**How the biaxial strain in the (110) plane controls the strain normal to the plane of AgGaS2 (I-42d)**

Our question concerns AgGaS2 (I-42d): what biaxial strain in the (110) plane brings its strain normal to the plane to 1.36 %, give or take 0.30 %? To find out, we run HSE06 calculations in the unnamed plane-wave code. The calculations in this exercise can only be run at the following settings: -3, -1.5, +1.5 and +3 %.

The first calculation, at +3 %, yields -2.42 %. Our current result is too low, and we know that a crystal that is stretched in a plane usually gets thinner across it. This tells us which side of the range to search, and the next run, with +1.5 %, gives -1.27 %. If we draw a straight line through the two most recent results, it meets the target near -1.9 %. We therefore run at -1.5 %, the closest setting we can use, and get 1.38 %. Since the value now falls within the tolerance, no further runs are needed, and the search finishes after three runs.